# Search over strain along [1-100] under uniaxial stress for the target volume per atom of AlN (wurtzite)

Runs with PBE in GPAW 26.7.0 determine at which strain along [1-100] under uniaxial stress the volume per atom of AlN (wurtzite) equals 10.70 Å³, within 0.01 Å³. We can run calculations only at -1.2, 0, +1.2 and +2.4 %.

Starting at +1.2 %, the calculation gives 10.77 Å³. The current result is too high, and stretching a crystal usually gives it more volume. The next run therefore uses -1.2 % and yields 10.64 Å³. From a linear estimate on the last two points, the target lies at about -0.1 %. The run at the nearest setting, 0 %, gives 10.71 Å³. That is within the tolerance, which ends the search after three runs.